Searching films that contain phosphorus for one with the wanted electron affinity

To find a crystal with an electron affinity of 4.204 eV (within 0.040 eV) among 15 films that contain phosphorus, I ran SCAN calculations in GPAW, one candidate after another. The structures had already been relaxed with PBEsol before any of these calculations. For each candidate, the band gap is known from earlier work, and I've listed it below.

```
candidate         crystal structure                    film  band gap (eV)
Ga2AsP(11-20)                   R3m                   3.9 Å            1.9
Al2GaAsP2(11-20)               P3m1                   7.8 Å            1.5
AlP(110)                zinc blende                   9.7 Å            1.3
GaIn2P3(100)                  I-4m2                  10.1 Å            1.2
AlGaSbP(11-20)                 P3m1                  12.3 Å            0.9
AlGa2As2P(11-20)               P3m1                   7.9 Å            1.3
Al3Ga2As3P2(010)                 Cm                   4.0 Å            2.1
SrInP(001)                        –  9 Å, In at the surface            0.3
AlBPN(11-20)                    R3m                   9.5 Å            1.4
Al3As2P(010)                     Cc                  11.9 Å            1.3
GaP(110)                          –   8 Å, P at the surface            1.5
GaTlAsP(11-20)                  R3m                   6.2 Å            0.5
AlGa2P3(100)                   Imm2                   3.9 Å            2.3
Ga2SbP(110)                       –  8 Å, Sb at the surface            0.2
GaBP2(11-20)                   P3m1                   5.2 Å            0.2
```

I chose candidates with one trend in mind: in earlier results for films that contain phosphorus, those with a larger band gap tend to have a smaller electron affinity. For GaTlAsP(11-20), the first candidate, the electron affinity came out as 4.660 eV. Being above the target, this pointed towards a larger band gap, so I took GaIn2P3(100) next, with a band gap of 1.2 eV, and got 4.202 eV. So this is the crystal in question, and the search ended after two runs.